### Finding the biaxial strain in the (0001) plane that gives AgAu3Sn4 (R3) a target volume per atom

The aim of this search is to find the biaxial strain in the (0001) plane at which the volume per atom of AgAu3Sn4 (R3) reaches 22.86 Å³, within 0.01 Å³. Each run is a PBE calculation in VASP. The set of settings for which runs can be carried out is fixed to -0.5, 0, +0.5 and +1 %.

The first run, at 0 %, gives 22.90 Å³. The next setting follows from the fact that stretching a crystal usually gives it more volume. Since the value so far is too high, the run is made at -0.5 %, and the result is 22.86 Å³. That is close enough to the target of 22.86 Å³, and the search stops after two runs.